Finding the biaxial strain in its plane that gives WMoSe4 (single layer) the wanted maximum zone-centre phonon frequency without LO shift

The task is to find the biaxial strain in its plane that brings the maximum zone-centre phonon frequency without LO shift of WMoSe4 (single layer) to 314.5 cm⁻¹, within 0.7 cm⁻¹, using GFN1-xTB in tblite. The runs available to us cover -2, -1, 0, +1 and +2 %, and nothing in between.

We start at -1 % and get 312.4 cm⁻¹. Too low, then. With a single point there's no telling which direction helps, so we try -2 % and get 315.9 cm⁻¹. Neither -2 % nor -1 % gets within the tolerance, even though 314.5 cm⁻¹ lies between their results and they are neighbouring settings. So no setting fits. -2 % is the nearer one at 315.9 cm⁻¹, and a straight-line estimate gives about -1.6 %.